## Pressure needed for a given elastic constant C12 in SiC (zinc blende)

We look for the pressure that brings the elastic constant C12 of SiC (zinc blende) to 166.1 GPa, within 4.0 GPa, using PBEsol calculations in Quantum ESPRESSO 7.5. Only the settings 0, 5, 10 and 15 GPa are available for runs.

Starting at 0 GPa, the result is 136.7 GPa. With the first run at the edge of the range already too low, the remaining candidates all lie on one side. The next is 5 GPa, with 155.6 GPa. A straight line through the last two runs reaches the target at about 7.8 GPa. The nearest available setting is 10 GPa, which gives 174.1 GPa. The target 166.1 GPa lies between the results of the neighbouring settings 5 GPa and 10 GPa, yet both miss the tolerance. Closest: 10 GPa, giving 174.1 GPa. Linear interpolation puts the target at about 7.8 GPa.